**Searching films with (100) faces that contain oxygen for a wanted electron affinity**

Question for this entry: which of the 11 films with (100) faces that contain oxygen reaches an electron affinity of 2.0 eV (within 0.1 eV)? Each candidate gets its own r2SCAN calculation in VASP 6.6.1. Here is the band gap of each candidate, as known from earlier work:

| candidate | crystal structure | film | band gap (eV) |
|---|---|---|---|
| Li2GeO3(100) | Cmc2_1 | 9.7 Å | 4.503 |
| SrHfO3(100) | Pnma | 5.8 Å | 3.702 |
| SrBiClO2(100) | Cmcm | 11.4 Å | 2.064 |
| MgBi2O6(100) | P4_2/mnm | 9.7 Å | 0.951 |
| TiGeO4(100) | P-42_1m | 6.8 Å | 2.816 |
| ZnO(100) | P4_2/mnm | 5.5 Å | 1.827 |
| Sr2HfSnO6(100) | I4/m | 8.5 Å | 3.027 |
| MgTaNbO6(100) | P-42_1m | 9.5 Å | 3.277 |
| Ta2ZnO6(100) | P4_2/mnm | 4.7 Å | 3.877 |
| CaCu2O3(100) | Pmmn | 4.1 Å | 0.345 |
| Sr2GaSbO6(100) | I4/m | 8.3 Å | 1.651 |

Previous results for films with (100) faces that contain oxygen link a larger band gap with a smaller electron affinity in most cases, and I choose the next candidate with that in mind.

I started with TiGeO4(100) and got 5.5 eV. That is too high, so next is a crystal with a larger band gap: Li2GeO3(100), at 4.503 eV. It gives 2.0 eV. This is within tolerance, so the search ends here after two runs.